Sought is the crystal among 13 crystals that contain phosphorus with an elastic constant C12 of 69.35 GPa, within 5.00 GPa. The elastic constant C12 is calculated one candidate at a time with LDA in GPAW.

The volume per atom of each candidate is known from earlier calculations and is listed below.

```
candidate     structure  volume per atom (Å³)
GaInP2            P-4m2                 22.24
AlTlAsP            P3m1                 24.13
ZrCoP      half-Heusler                 14.59
In2AsP             P3m1                 25.91
AlGa2P2N          I-4m2                 16.81
MgNiP      half-Heusler                 13.80
TiCoP      half-Heusler                 12.78
Ba2PI              R-3m                 37.69
Al2BAs2P          I-4m2                 18.45
ZnGeP2            I-42d                 19.21
Co2P       antifluorite                 10.85
RbMg4As2P        P4/mmm                 23.81
Cu3PSe4           P-43m                 19.63
```

Among crystals that contain phosphorus, a larger volume per atom has mostly been found together with a lower elastic constant C12 in earlier calculations, and the search is guided accordingly. For ZrCoP, the first candidate, the elastic constant C12 comes out as 121.80 GPa. The result is too high. GaInP2, whose volume per atom is larger at 22.24 Å³, follows and gives 35.53 GPa. A linear estimate from the last two results places the target near a volume per atom of 19.24 Å³. The closest remaining candidate, ZnGeP2 at 19.21 Å³, yields 64.72 GPa. This crystal is therefore the one that was sought, and the search ends.